Out of 10 crystals that contain tin, the aim was to find one with an effective electron mass of 1.057 mₑ, allowing 0.010 mₑ. Candidates were calculated one after another with PBEsol in VASP 6.6.1. Before these calculations, the crystal structures had been relaxed with PBE.

Earlier calculations had given the minimum direct gap for every candidate. These values are collected in the following table.

| candidate | structure | minimum direct gap (eV) |
|---|---|---|
| Ba3ZrSn2O9 | P-3m1 | 2.6 |
| HfGeSn2O8 | Imm2 | 1.4 |
| SnPb4SeS4 | I4mm | 0.3 |
| Ba2SnS4 | Ama2 | 2.3 |
| Li2ZnSnSe4 | I-4 | 1.4 |
| MgZnSn4O10 | Amm2 | 1.3 |
| HfSi2SnO8 | Cmmm | 2.5 |
| Ba7CaSn8O24 | Pm-3m | 0.4 |
| La2SnPbO6 | R-3 | 2.9 |
| HfZn2SnN4 | Pc | 1.2 |

The choice was guided by earlier results for crystals that contain tin: among them, a larger minimum direct gap mostly came with a larger effective electron mass. A first run was made for SnPb4SeS4, giving 0.337 mₑ. Since the value was below the target, the search moved to a larger minimum direct gap with La2SnPbO6, at 2.9 eV, which gave 1.055 mₑ. The value was close enough to 1.057 mₑ, and the search stopped with this crystal.